Here is how I searched 11 crystals that contain aluminium for an effective hole mass of 0.35 mₑ, to within 0.05 mₑ. Each candidate was calculated separately with PBEsol in VASP.

From earlier calculations, the minimum direct gap of each candidate is already known:

| candidate | structure | minimum direct gap (eV) |
|---|---|---|
| AlGa3In4N8 | P-4 | 0.576 |
| Al2Ga2SbAs3 | R3m | 0.298 |
| Al3Ga3Sb2As3P | Cm | 1.009 |
| Al2GaInBN5 | R3m | 1.058 |
| Al3In2P4N | Cm | 0.712 |
| Al8As7P | Pmm2 | 1.309 |
| Al2GaN3 | C222 | 3.199 |
| AlGa2Ag3S6 | P31c | 1.238 |
| Al3GaIn2N6 | P3m1 | 0.742 |
| LaAl2BiO6 | P-3m1 | 2.472 |
| AlBiO3 | P-3m1 | 1.534 |

The choice was guided by earlier results on crystals that contain aluminium: those with a larger minimum direct gap mostly also have a larger effective hole mass.

The first crystal I calculated was Al3GaIn2N6, which gave 0.63 mₑ. The result exceeded the target, and a candidate with a smaller minimum direct gap was chosen, AlGa3In4N8 at 0.576 eV. This gave 0.20 mₑ. As the last result was too low, the search moved to a larger minimum direct gap and took Al3In2P4N (0.712 eV), giving 0.43 mₑ. I've now made three runs in total and found no crystal that fits. Given the rule I followed in choosing candidates, the results point to a minimum direct gap somewhere from 0.576 eV to 0.712 eV, yet no remaining candidate sits in that interval. Al3In2P4N came nearest, with 0.43 mₑ.